# Screening of films with (11-20) faces for a target ionisation energy

Calculations with HSE06 in the unnamed plane-wave code were run one candidate at a time to find which of 11 films with (11-20) faces gives an ionisation energy of 6.249 eV within 0.070 eV. The band gap of each candidate was already known from earlier calculations and is listed below.

```
candidate	crystal structure	film	band gap (eV)
CdCN2(11-20)	R-3m	15.9 Å	3.33
ZnAl4As4Se(11-20)	R3m	8.0 Å	1.96
CoAs2O6(11-20)	P-31m	7.2 Å	3.44
Zn2Cd2SeS3(11-20)	R3m	4.0 Å	3.27
Sc6TeO12(11-20)	R-3	9.2 Å	4.66
Mg2CdHgTe4(11-20)	P3m1	9.2 Å	2.36
ZnInAsSe(11-20)	R3m	16.7 Å	1.54
ZrZnN2(11-20)	P3m1	6.5 Å	3.25
Pb5Te3Se2(11-20)	R-3m	6.7 Å	0.55
In4AsP3(11-20)	P3m1	4.2 Å	2.65
InHgPSe(11-20)	R3m	8.4 Å	1.69
```

Previous results for films with (11-20) faces had shown that a larger band gap was mostly accompanied by a higher ionisation energy, and the next pick was based on this. A first calculation for Pb5Te3Se2(11-20) returned 4.691 eV. Too low. The next candidate, Mg2CdHgTe4(11-20), had a larger band gap (2.36 eV) and gave 5.920 eV. By linear estimate, the target corresponded to a band gap of about 2.84 eV. In4AsP3(11-20) was the closest remaining match at 2.65 eV and gave 5.956 eV. The value was below the target. ZrZnN2(11-20) followed, with a larger band gap of 3.25 eV, and yielded 4.925 eV. ZrZnN2(11-20) did not follow the rule of thumb: its result moved away from the target. The band gap alone was therefore not decisive, and further candidates were calculated. With the result too low, the search moved to a larger band gap: Sc6TeO12(11-20) (4.66 eV), which gave 6.206 eV. This crystal matched the requirement, and the search ended after five runs.